I looked for the biaxial strain in the (100) plane at which the electronic permittivity of GeSnO4 (P2/c) comes to 4.088, within 0.005, using r2SCAN in the unnamed plane-wave code. The available settings for runs are -3.6, -2.4, -1.2 and 0 %, and no others.

I started at -1.2 %, which gives 4.144. This is above the target, and the direction is not yet known. A second run at -2.4 % gives 4.110.

From a straight line through the last two points, the target falls at about -3.2 %. At -3.6 %, the nearest setting, the result is 4.087. This meets the target of 4.088 within the tolerance, and the search stops after three runs.